## Which of the crystals that contain silicon has the formation energy we want

Here's the question. We have 11 crystals that contain silicon. Which one has a formation energy of -0.5626 eV/atom, within 0.1000 eV/atom? We calculate the formation energy with r2SCAN+D3(BJ) in the unnamed code, one candidate at a time. The table below shows the mean nearest-neighbour distance for each candidate. We have these from earlier calculations.

| candidate | structure | mean nearest-neighbour distance (Å) |
|---|---|---|
| Si7SnC8 | P3m1 | 1.89 |
| Hf4Ta3VSi8 | Pmm2 | 2.59 |
| YSiTe3 | P-31m | 2.59 |
| SiTe2 | Ibam | 2.52 |
| ZrSiO4 | I4_1/amd | 1.71 |
| Hf2SiGeO8 | I-4 | 1.78 |
| Zn2SiSnO6 | R3 | 1.87 |
| Mg2SiSnO6 | R3 | 1.87 |
| SiN | Pnnm | 1.74 |
| SiSeS | P2/m | 2.36 |
| Si5Ge2C5 | Cm | 1.83 |

Here is a useful trend. Among crystals that contain silicon, when the mean nearest-neighbour distance is larger, the formation energy is mostly higher too. Earlier results show this. We follow it.

First candidate: Hf4Ta3VSi8. Result: -0.3720 eV/atom. The value is too high, so we move to a smaller mean nearest-neighbour distance. We take SiTe2 (2.52 Å) and get -0.0515 eV/atom. That's the wrong way for SiTe2, even though the rule of thumb said otherwise. So the mean nearest-neighbour distance isn't everything. The search goes on. With the result too high, we turn to SiSeS, which has a smaller mean nearest-neighbour distance (2.36 Å). Result: -0.5527 eV/atom. Good. This is the crystal we wanted.